Which of 11 crystals that contain manganese has a maximum zone-centre phonon frequency without LO shift of 417 cm⁻¹, within 8 cm⁻¹? To find out, the maximum zone-centre phonon frequency without LO shift is calculated with SevenNet-0 in SevenNet 0.13.0, one candidate at a time. From earlier calculations, the mean nearest-neighbour distance of each candidate is already known:

```
candidate   structure  mean nearest-neighbour distance (Å)
MnCu3            Cmmm                                2.576
MnO          wurtzite                                2.089
VMnBi2          P-3m1                                2.860
Mn2FePd9       P4/mmm                                2.758
Mn2Cu2SbAs     P2_1/m                                2.522
ScTaNb2Mn2       Imm2                                2.630
MnAl2Ru        P4/mmm                                2.586
Mn3Fe2Co3        R-3m                                2.392
MnPtO2           R-3m                                2.021
ErMnCoSi2       I-4m2                                2.453
MnAl4CoNi4       P4mm                                2.476
```

The search is guided by earlier results for crystals that contain manganese, in which a larger mean nearest-neighbour distance usually came with a lower maximum zone-centre phonon frequency without LO shift. Calculated first, MnCu3 yields a maximum zone-centre phonon frequency without LO shift of 260 cm⁻¹. The value falls short, which calls for a smaller mean nearest-neighbour distance. Next comes MnO, with 2.089 Å, and it yields 414 cm⁻¹. This crystal meets the target, and the search stops here.